Using GPAW 26.7.0 and SCAN, the effective hole mass is calculated for candidates from a set of 10 crystals of three elements, one at a time, until a value within 0.1 mₑ of 0.6 mₑ is found. The geometries are those obtained from an earlier relaxation with PBEsol.

The band gap of each candidate, known from earlier calculations, is listed below.

| candidate | structure | band gap (eV) |
|---|---|---|
| Ba4Se3O | Pm-3m | 1.653 |
| Ga3AlAs4 | I-42m | 1.101 |
| SnSiO4 | P2_1/c | 2.809 |
| AlGaS3 | R3c | 2.036 |
| GaIn5P6 | P3m1 | 0.819 |
| GaBP2 | P3m1 | 0.581 |
| MgSb2O6 | P4_2/mnm | 1.942 |
| Al4GaP5 | Imm2 | 1.912 |
| Y2Si2O7 | C2/m | 5.452 |
| YAlN2 | P3m1 | 2.228 |

Earlier results for crystals of three elements show that those with a larger band gap mostly have a larger effective hole mass. This guides the choice of candidates.

The search begins with Al4GaP5, which gives 0.3 mₑ.

To raise the result, AlGaS3 is chosen, whose band gap is larger (2.036 eV). Its value is 0.6 mₑ.

This is the crystal that was looked for. No further candidates are examined.